Among 10 crystals of three elements, we look for a mean nearest-neighbour distance of 2.599 Å. Anything within 0.005 Å will do. The mean nearest-neighbour distance comes from PBE+D3(BJ) calculations in GPAW, done for one candidate after another.

Each candidate's mean atomic mass is known in advance. The table gives it:

| candidate | structure | mean atomic mass (u) |
|---|---|---|
| Cd2AsBr | P3m1 | 94.91 |
| B2SbP | P3m1 | 43.59 |
| GaIn3Se4 | P3m1 | 91.26 |
| TaAsBr | R3m | 111.93 |
| HfSn3S8 | C2/m | 65.92 |
| MoTeSe | P3m1 | 100.84 |
| ZrAsBr | P3m1 | 82.02 |
| Ga2InAs3 | I-4m2 | 79.84 |
| Zr2Br3Cl3 | P-62m | 66.06 |
| InAgCl4 | C2/m | 60.75 |

We can use a trend seen in crystals of three elements. Those with a higher mean atomic mass mostly have a larger mean nearest-neighbour distance.

We start with HfSn3S8. The result is 2.564 Å. To bring the value up, the next candidate has a higher mean atomic mass: Zr2Br3Cl3 (66.06 u). The result is 2.597 Å. So this is the crystal that matches the target of 2.599 Å. The search ends.